## Which of the crystals of three elements has the wanted mean nearest-neighbour distance

The goal is to find, among 11 crystals of three elements, a crystal whose mean nearest-neighbour distance is 2.5665 Å to within 0.0300 Å. The mean nearest-neighbour distance was computed with rSCAN in VASP, candidate by candidate. Here are the candidates with their known mean atomic mass:

```
candidate  structure  mean atomic mass (u)
Ta2W3N5        P-6m2                 98.35
ScBN2         P4/mmm                 20.95
LiHg2Si2      P4/mbm                 92.86
Ti2TaN3          R32                 53.12
SiPbP2         I-42d                 74.31
Y2AlN3         P-3m1                 41.14
AlPO4         P3_221                 20.33
ScGaN2          R-3m                 35.67
Ga2SbAs          R3m                 84.03
W2SiGe          Cmmm                117.10
VO2F          P4/mmm                 25.48
```

Among crystals of three elements, the earlier data show mean atomic mass and mean nearest-neighbour distance mostly rising together: a higher mean atomic mass usually means a larger mean nearest-neighbour distance. The choice of candidates follows that.

Ti2TaN3 comes first, at 2.1650 Å.

The value falls short, so the search moves to a higher mean atomic mass. Ta2W3N5, with 98.35 u, comes out at 2.1916 Å.

Since the result is below the target, I picked a crystal with a higher mean atomic mass, W2SiGe with 117.10 u, and got 2.5445 Å.

This crystal fits 2.5665 Å, which means the search is over after three runs.